The question is which of 14 antimony-doped crystals that contain phosphorus has a substitution energy within 0.08 eV of 1.11 eV. Calculations with PBEsol in VASP 6.6.1 are made for one candidate after another. Earlier calculations give the change in volume per atom of every candidate. These values are collected in the table below.

| candidate | crystal structure | defect | change in volume (%) |
|---|---|---|---|
| ZrRuP | P-62m | Sb-doped, cell of 27 atoms | 2.7 |
| Na2Mn2AsP | P4mm | Sb-doped, cell of 24 atoms | 4.6 |
| Au2PbP2 | Cmcm | Sb-doped, cell of 30 atoms | −0.3 |
| AlGaInP3 | Imm2 | Sb-doped, cell of 30 atoms | 2.3 |
| Ti2P | P-62m | Sb-doped, cell of 27 atoms | 3.0 |
| Ga5As4P | R3m | Sb-doped, cell of 30 atoms | 1.7 |
| LaRu2P2 | I4/mmm | Sb-doped, cell of 25 atoms | 2.5 |
| In3AsP2 | Pmm2 | Sb-doped, cell of 24 atoms | 1.9 |
| Al4Ga2As5P | Cm | Sb-doped, cell of 36 atoms | 1.4 |
| LaOs4P12 | Im-3 | Sb-doped, cell of 34 atoms | 2.1 |
| MgCdSn2P4 | I-4 | Sb-doped, cell of 32 atoms | 2.1 |
| BaCu2AsP | I4mm | Sb-doped, cell of 25 atoms | 1.7 |
| Al4AsP3 | R3m | Sb-doped, cell of 32 atoms | 1.6 |
| GaP | zinc blende | Sb-doped, cell of 32 atoms | 2.2 |

For antimony-doped crystals that contain phosphorus, earlier results link change in volume per atom and substitution energy. Those with a larger change in volume per atom mostly have a higher substitution energy. This relation guides the choice. The first candidate, Sb-doped LaOs4P12, gives 1.55 eV. The result is above the target. The next candidate, Sb-doped Al4AsP3, has a smaller change in volume per atom of 1.6 % and gives 1.14 eV. After two runs, Sb-doped Al4AsP3 is found to meet the target, with 1.14 eV.